Solution: the biaxial strain in the (111) plane needed for a given volume per atom of FeSi (P2_13)

At which biaxial strain in the (111) plane does the volume per atom of FeSi (P2_13) reach 10.576 Å³, within 0.020 Å³? Calculations with PET-MAD-S 1.6 in UPET 0.3.1 answer this. Runs are possible at -1, 0, +1 and +2 % and at no other setting.

We start at 0 %. The result is 10.711 Å³. It is known that stretching a crystal usually gives it more volume. Since the value so far is too high, this points the search toward -1 %, and that setting gives 10.564 Å³. The search is therefore complete after two runs, with the result within the tolerance. Interpolated between the runs, the value would equal 10.576 Å³ at about -0.92 %.